Of 10 crystals that contain germanium, the one whose elastic constant C33 equals 146.0 GPa to within 5.0 GPa is to be identified. Calculations are done singly, with PBEsol using CP2K.

The table below lists the volume per atom of the candidates, taken from previous calculations.

```
candidate           volume per atom (Å³)
RuGe2 (I4/mcm)                      15.8
Ge7Te6Se (R3)                       26.7
GeSnS2 (P4/mmm)                     22.1
HfZn2Ge (P4/mmm)                    16.1
SrAlGeH (P3m1)                      19.4
Ge4SnTe2S3 (R3m)                    23.7
LaNbGe3 (P6_3/mmc)                  20.9
Ge2SnPb (P-4m2)                     31.5
GePbTeS (R3m)                       26.9
BaPd2GeP (P4mm)                     20.1
```

For crystals that contain germanium, previous results indicate that the elastic constant C33 is mostly lower when the volume per atom is larger. This is used to order the candidates.

The first calculation, for SrAlGeH, yielded 60.7 GPa. As the value is too low, the search moved to a smaller volume per atom, choosing RuGe2 (15.8 Å³). The calculation gave 287.4 GPa. The value lies above the target. The next calculation was for HfZn2Ge, which has a larger volume per atom (16.1 Å³), and the result was 145.6 GPa. The result matches the target of 146.0 GPa, so this is the crystal that was looked for. The search took three runs.